Identifying, among crystals of two elements, a crystal with a given maximum atomic spin moment

To find which of 14 crystals of two elements reaches a maximum atomic spin moment of 3.4 μB to within 0.1 μB, candidates were calculated in turn using SCAN as implemented in VASP 6.6.1. The underlying structures are those obtained from an earlier relaxation with PBE. The candidates and their density of states near the Fermi level, as known from earlier calculations, are set out below.

\begin{tabular}{lr}
\hline
candidate & DOS within 0.2 eV of the Fermi level (states/eV per atom) \\
\hline
Ni3Pt (Pmmm) & 1.171 \\
CoCu (WC type) & 0.478 \\
CrSi (P6\_3/mmc) & 0.311 \\
V3Ga (Pm-3n) & 1.212 \\
VO2 (P4\_2/mnm) & 0.456 \\
MnSi (P6\_3/mmc) & 0.347 \\
Fe3Pt (Cu3Au type) & 0.963 \\
Ni3Pt (Cmmm) & 0.870 \\
NbNi3 (Cu3Au type) & 1.391 \\
Ni3Pt (Cu3Au type) & 1.197 \\
CrSi (CsCl type) & 0.632 \\
Fe5Pt3 (Im-3m) & 1.022 \\
MnSi (zinc blende) & 0.301 \\
Fe3Si (Pm-3n) & 0.447 \\
\hline
\end{tabular}

In earlier results for crystals of two elements, the maximum atomic spin moment mostly falls as the density of states near the Fermi level rises, and this relation guided which candidate came next. The search begins with CrSi (P6_3/mmc), which gives 2.3 μB. The value being too low, the search turns to MnSi (zinc blende), which has a lower density of states near the Fermi level (0.301 states/eV per atom). Its calculated value is 3.4 μB. This crystal is therefore the one that was sought, and the search ended there.